### Crystals of space group R3m: a search on Debye temperature

Which of 11 crystals of space group R3m gives a Debye temperature of 469 K? We accept results within 10 K. Calculations use PBEsol in the unnamed code, one candidate at a time. The table below shows the mean nearest-neighbour distance for each candidate. These values come from earlier calculations.

| candidate | mean nearest-neighbour distance (Å) |
|---|---|
| Ga3In2N5 | 1.99 |
| Zn3Be2SeS4 | 2.20 |
| ZrHfC | 2.26 |
| Ga7Sb2As2P3 | 2.43 |
| ZnAlSbTe | 2.63 |
| Zn2Cd2SeS3 | 2.42 |
| MgCd4Te5 | 2.80 |
| BiSb7 | 2.93 |
| Al2Ga2Sb3As | 2.58 |
| Na3TaSe3S | 2.52 |
| Al3InSb3As | 2.59 |

Earlier results for crystals of space group R3m show a trend. Those with a larger mean nearest-neighbour distance mostly have a lower Debye temperature. We use this to guide the choice.

We start with Ga7Sb2As2P3. The result is 332 K. The value falls short. Zn3Be2SeS4 has a smaller mean nearest-neighbour distance, namely 2.20 Å. We calculate it and get 403 K. Drawing a straight line through the last two results gives a mean nearest-neighbour distance of about 1.99 Å. We pick Ga3In2N5, whose mean nearest-neighbour distance of 1.99 Å is closest. It gives 476 K. This crystal matches the target within the tolerance. The search is done.